The aim is to find the biaxial strain in the (0001) plane at which the minimum direct gap of ZrHfTi2S8 (P3m1) reaches 0.318 eV, to within 0.010 eV. This is answered with r2SCAN calculations in Quantum ESPRESSO. The geometries used here are not relaxed with the same method as the properties. They come from an earlier relaxation with PBE+D3(BJ). It should be borne in mind that the workflow permits runs at 0, +1.5, +3 and +4.5 % alone.

At +4.5 %, the starting point, the result is 0.277 eV.

The first run was made at one end of the range of settings, and its value came out too low. Only settings on one side of it therefore remain, so +3 % was run next, giving 0.352 eV.

The target of 0.318 eV falls between the results for +3 % and +4.5 %, two neighbouring settings, and outside the tolerance of both. The search therefore closes with no setting found. The nearest result is 0.352 eV, from +3 %, and a straight-line estimate places the target at about +3.7 %.